Finding the share of Sn replaced by Si that gives MgSnN2 (R3m) a chosen volume per atom

In this example we search for a value of the share of Sn replaced by Si. At that value, the volume per atom of MgSnN2 (R3m) should be 11.922 Å³, give or take 0.200 Å³. We use PBE in the unnamed plane-wave code for every run. Only the following settings can be chosen for a run: 0, 25, 50, 75 and 100 %.

At 0 %, the first calculation yields 14.482 Å³. The first run sat at one end of the range of settings, and its result came out too high. That leaves settings on one side only. The next run, at 25 %, gives 13.568 Å³.

Draw a straight line through the last two runs. It reaches the target at about 70 %. The nearest available setting is 75 %, which gives 11.852 Å³. This is within the tolerance. So the search stops here.